# Finding the strain along [110] under uniaxial stress at which MgH2 (rutile) reaches a target volume per atom

To find the strain along [110] under uniaxial stress at which the volume per atom of MgH2 (rutile) is 10.05 Å³, within 0.01 Å³, I ran a series of calculations with PBEsol in VASP 6.6.1. The settings open to us are -1, -0.5, 0, +0.5 and +1 %, and no other values can be run.

I started at 0 % and got 10.00 Å³. The value so far was too low, and since stretching a crystal usually gives it more volume, the next setting had to lie on the side that corrects this. I chose +0.5 %, which gave 10.04 Å³. Since this lies within the tolerance, the search was complete after two runs.